**Target volume per atom for Cd (hcp): search over strain along [0001] under uniaxial stress**

For Cd (hcp), the strain along [0001] under uniaxial stress giving a volume per atom of 21.48 Å³ within 0.02 Å³ is located by calculations with PBEsol in Quantum ESPRESSO. Calculations are available only at the following settings: -0.8, 0, +0.8 and +1.6 %.

Starting at 0 %, the calculation returns 21.17 Å³.

It is known that stretching a crystal usually gives it more volume. As the value was too low, the search moved to +1.6 %, and the result was 21.47 Å³. The result agrees with the target of 21.48 Å³ within the tolerance, so no further runs were made.